I want the biaxial strain in the (001) plane that brings the volume per atom of KMgF3 (cubic perovskite) to 12.65 Å³, within 0.03 Å³, and I find it through PBEsol calculations in VASP 6.6.1. The workflow only runs at a fixed set of settings, so I can choose among -1.6, -0.8, 0, +0.8 and +1.6 % and no other values.

At -1.6 %, the first calculation yields 12.37 Å³.

At this point the result was too low. It is known that stretching a crystal usually gives it more volume, so the next run used -0.8 % and gave 12.51 Å³.

A straight line through the last two runs reaches the target at about 0.00 %. The nearest available setting is 0 %, which gives 12.65 Å³.

This result is close enough to the target of 12.65 Å³, and I end the search after three runs.